Matching a set formation energy for YTiO3 (Pnma) by varying the share of Ti replaced by Ni

The formation energy of YTiO3 (Pnma) is calculated at several values of share of Ti replaced by Ni with PBE in VASP 6.6.1, until it reaches −3.212 eV/atom to within 0.050 eV/atom. The settings open to calculation are limited to 0, 50, 75 and 100 %.

The search begins at 50 %, which gives −2.890 eV/atom. Too high, but with only one point the direction is unclear. A second run at 100 % gives −2.216 eV/atom. Reversing direction, the next run at 0 % gives −3.234 eV/atom. As this is within the tolerance around the target, the search ends.